The share of P replaced by Sb at which MnFeP (P-62m) reaches a chosen formation energy

At which share of P replaced by Sb does the formation energy of MnFeP (P-62m) reach -0.152 eV/atom, within 0.050 eV/atom? Calculations with r2SCAN in GPAW 26.7.0 answer this. Runs are possible at 0, 33.3, 66.7 and 100 % and at no other setting.

At 100 %, the first calculation gives 0.155 eV/atom. Next comes 66.7 %, which gives -0.052 eV/atom. It is chosen because the first run, made at the extreme setting, gave a value that was too high, so only settings on the opposite side are left to try.

We are moving the right way but have not arrived yet, so we continue to 33.3 %. The result is -0.290 eV/atom. The closest result is the one for 66.7 %, at -0.052 eV/atom, but it is still outside the tolerance. The target of -0.152 eV/atom lies between the results for the neighbouring settings 33.3 % and 66.7 %, and a straight line between those two results reaches it at about 53 %.